**Tuning the minimum direct gap of Ca2TiSiO6 (P4/mmm) by strain along [001] under uniaxial stress**

Calculations with PW91, run in SIESTA 5.4.2, were set up to find the strain along [001] under uniaxial stress at which the minimum direct gap of Ca2TiSiO6 (P4/mmm) reached 2.28 eV, give or take 0.01 eV. Before these calculations, the crystal structures had been relaxed with PBE. Only a fixed set of settings was available for the simulations: -2.25, -1.5, -0.75 and 0 %.

The first run, at -0.75 %, gave 2.31 eV.

The first value was too high. Without knowing which way to move, we ran a second calculation at 0 %, which gave 2.28 eV.

This matched 2.28 eV closely enough, and the search was complete.